Strain normal to the plane of Al2CdTe4 (I-4) as a function of biaxial strain in the (001) plane

The workflow varies the biaxial strain in the (001) plane for Al2CdTe4 (I-4). It stops when the calculated strain normal to the plane is within 0.30 % of -1.58 %. All runs use LDA in CP2K. Only the settings -3, -1.5, +1.5 and +3 % are available for runs.

At -3 %, the first run gives 3.14 %. The current value is too high. It is known that a crystal that is stretched in a plane usually gets thinner across it. The search therefore moves to +1.5 %, which gives -1.77 %. The result matches the target of -1.58 % within the tolerance. No further runs are needed.